What biaxial strain in the (110) plane gives Zn2SeS (P-4m2) the band gap we are after

You wanted to know what biaxial strain in the (110) plane brings the band gap of Zn2SeS (P-4m2) to 1.239 eV, give or take 0.009 eV. I ran PBEsol calculations in Elk to find out. For the geometries, I used structures that had been relaxed with PBE beforehand. I should mention that I'm limited to 0, +0.8, +1.6 and +2.4 %, and runs at any other setting aren't possible.

The first run, at +2.4 %, gave 1.179 eV. The first run used a setting at one end of the range, and its result was too low. That leaves only the settings on one side, so I tried +0.8 % next, which gave 1.303 eV.

Fitting a straight line to the last two runs points to about +1.63 %. The run at +1.6 %, as close to that as the settings allow, gave 1.240 eV. That falls within the tolerance, so no further runs were needed.